At which strain along [0001] under uniaxial stress does the volume per atom of Zn4Te3Se (R3m) reach 26.847 Å³, within 0.020 Å³? We answer this with PET-MAD-S 1.6 calculations in UPET 0.3.1. The available runs cover -1.5, -0.75, 0, +0.75 and +1.5 %, and no other settings.

Starting at 0 %, we obtain 27.066 Å³. The current value is too high. We know that stretching a crystal usually gives it more volume. That points to -0.75 % as the next setting, and it gives 26.955 Å³. Fitting a straight line through the last two runs gives about -1.48 % for the target. The next run is therefore at -1.5 %, the nearest available setting, and gives 26.847 Å³. We are within the tolerance now, so the search stops here after three runs.